## The mean nearest-neighbour distance of Th2BiN2 (I4/mmm) as a function of pressure

The study seeks the pressure at which Th2BiN2 (I4/mmm) has a mean nearest-neighbour distance of 2.593 Å, within 0.002 Å. We run SCAN in VASP to find it. Runs are available at 0, 1, 2 and 4 GPa and at no other setting.

At 0 GPa, the first calculation yields 2.609 Å.

With the value too high, the study turns to the side that the physics favours, because pressure usually brings the atoms closer together. It runs 1 GPa and obtains 2.600 Å.

A straight line through the two latest points meets the target near 1.8 GPa. At 2 GPa, the closest available setting, we obtain 2.592 Å.

That meets the target of 2.593 Å within the tolerance, and the search stops after three runs.